Among 13 crystals of space group R3m that contain nitrogen, which one reaches an elastic constant C11 of 219.65 GPa, within 20.00 GPa? Calculations with PET-OMAD-S in UPET 0.3.1 go through them one at a time.

Each candidate's formation energy is available from earlier work, summarised here:

| candidate | formation energy (eV/atom) |
|---|---|
| CdSnAsN | 0.32 |
| Ga3InSb3N | 0.03 |
| ZrHf3CN3 | -1.76 |
| TiMoN2 | -0.91 |
| AlIn4As3N2 | 0.06 |
| YSc2In2N5 | -1.12 |
| In8As4PN3 | 0.06 |
| Hf3Ta2Nb2N7 | -1.48 |
| Ga2In3Sb4N | 0.08 |
| Ga2In5N7 | -0.12 |
| Sc3GaInN5 | -1.23 |
| In5As3N2 | 0.09 |
| AlBSbN | -0.28 |

Among crystals of space group R3m that contain nitrogen, a higher formation energy has mostly gone with a lower elastic constant C11 in earlier results. That is used here to pick candidates.

The first candidate is AlIn4As3N2, with an elastic constant C11 of 49.27 GPa.

That is too low, so a crystal with a lower formation energy is next: TiMoN2, whose formation energy is -0.91 eV/atom. It gives 245.25 GPa.

Above target. Next is AlBSbN, chosen for its higher formation energy (-0.28 eV/atom), and it gives 249.27 GPa.

Against the rule of thumb, AlBSbN took the result further from the target. Clearly formation energy is not the whole story, and we continue. Being too high, this pointed to a crystal with a higher formation energy. The choice was Ga2In5N7, with -0.12 eV/atom, and it gave 225.55 GPa.

This crystal fits the target, and the search ends here.